This search targets an electron affinity of 3.8 eV, within 0.1 eV, among 12 single layers. Each candidate is calculated separately with HSE06 in VASP. All structures had been relaxed with LDA prior to these calculations.

Previous calculations provide the following values of band gap for the candidates:

```
candidate  band gap (eV)
Zr2HfSe6            1.03
Bi2TeSe2            1.72
WMoS4               2.44
ZrPtSe4             0.63
BiSbTeSe2           1.32
WMoTe4              1.73
Zr2PtSe6            1.22
CrGeTe3             0.96
ZnO                 2.25
GaInSe3             0.57
PbBr2               3.67
HfS2                1.98
```

Earlier results for single layers show that a larger band gap mostly goes with a smaller electron affinity, which guides the choice of candidates.

We start with GaInSe3, which gives 5.8 eV.

The result exceeds the target. We turn to WMoS4, whose band gap is larger at 2.44 eV, and obtain 3.8 eV.

This is the crystal sought, and the search ends after two runs.